Goal of this workflow: an in-plane stress of 7.5 GPa (within 2.0 GPa) for MnCoNi (P3m1), reached by adjusting the biaxial strain in the (0001) plane. Each run is a PBEsol calculation in VASP 6.6.1. The set of settings that can be run is fixed to -3, -1.5, +1.5 and +3 %.

At +3 %, the first calculation comes out at 14.8 GPa.
So far the value is too high, and more stretching needs more tensile stress. That points to -1.5 % as the next setting, and it gives -9.0 GPa.
Going by a straight line through the two latest results, the target should be at roughly +1.6 %. So we take +1.5 %, the nearest available, and obtain 8.0 GPa.
That is close enough to 7.5 GPa, and the search ends after three runs.